Target transverse speed of sound among crystals of space group Cm

Among 15 crystals of space group Cm, the workflow seeks one with a transverse speed of sound within 0.100 km/s of 1.435 km/s, calculating the transverse speed of sound with PET-OMAD-S in UPET for one candidate at a time. Each candidate is listed with its known mean atomic mass:

| candidate | mean atomic mass (u) |
|---|---|
| Cd8Te6SeS | 111.0 |
| Ta5NbN3 | 115.5 |
| Ga7Sb4As3 | 85.7 |
| Sc3AlGaIn3N8 | 43.0 |
| Pd8Ge4Sn3Pb | 106.6 |
| Si9C | 26.5 |
| Si4GeSnPbC5 | 47.6 |
| LuScIn2N4 | 63.2 |
| Sc3AlBN5 | 24.3 |
| Al2In4Sb2AsP3 | 77.1 |
| Cu2HgSnSeS3 | 77.7 |
| ScSbTe2S | 90.8 |
| CdHg3S4 | 105.3 |
| AlGa3In2N6 | 45.8 |
| GaB4P5 | 26.8 |

Earlier results for crystals of space group Cm indicate that those with a higher mean atomic mass mostly have a lower transverse speed of sound, and the search uses this. Starting with Sc3AlBN5, the result is 5.061 km/s. Next, with a higher mean atomic mass: Cd8Te6SeS (111.0 u), giving 1.532 km/s. The crystal therefore meets the target 1.435 km/s, which completes the search.